The goal was to identify which of 9 crystals of 5 elements has a formation energy of -0.5895 eV/atom to within 0.1000 eV/atom. For this purpose, the formation energy was calculated with LDA in GPAW, one candidate after another. The mean atomic mass of each candidate is already known and is listed in the following table.

| candidate | mean atomic mass (u) |
|---|---|
| ZrHfIn4Si2O14 (Cm) | 46 |
| Zn2Hg2Te2SeS (Pmm2) | 112 |
| SnH5CI3N2 (Amm2) | 45 |
| Ba2Sr2RuMoO8 (Amm2) | 55 |
| Zn5CdTeSe3S2 (Cm) | 72 |
| LaYTaNbO8 (C2) | 52 |
| Al2In4B2Sb3As5 (C2) | 80 |
| BaCaScTaO6 (F-43m) | 50 |
| Ga4Fe2WMoGe4 (I-42m) | 80 |

For crystals of 5 elements, a higher mean atomic mass has mostly been found alongside a higher formation energy in earlier results, which informed the order in which candidates were examined.

1. The first candidate, ZrHfIn4Si2O14, gives a formation energy of -2.6549 eV/atom.
2. As the value lies below the target, the search continued with Al2In4B2Sb3As5, which has a higher mean atomic mass of 80 u and gives 0.0105 eV/atom.
3. A straight line through the last two results puts the target at a mean atomic mass of about 72 u. Of those left, Zn5CdTeSe3S2 comes nearest (72 u), and it gives -0.6387 eV/atom.

This crystal is therefore the one sought, and the search ended after three runs.